**Strain along [111] under uniaxial stress needed for a chosen magnetocrystalline anisotropy energy in MnCoRhGe (F-43m)**

Which strain along [111] under uniaxial stress brings the magnetocrystalline anisotropy energy of MnCoRhGe (F-43m) to 0.0013 meV/atom within 0.0020 meV/atom? Runs with PBEsol in the unnamed plane-wave code answer this. Calculations exist for -2, -1, 0, +1 and +2 % and for no other settings.

The first run, at -1 %, gives -0.0095 meV/atom. The result is below the target. A single run cannot tell the direction, so the next one is at 0 %. It gives 0.0000 meV/atom. That is close enough to 0.0013 meV/atom. The search stops after two runs.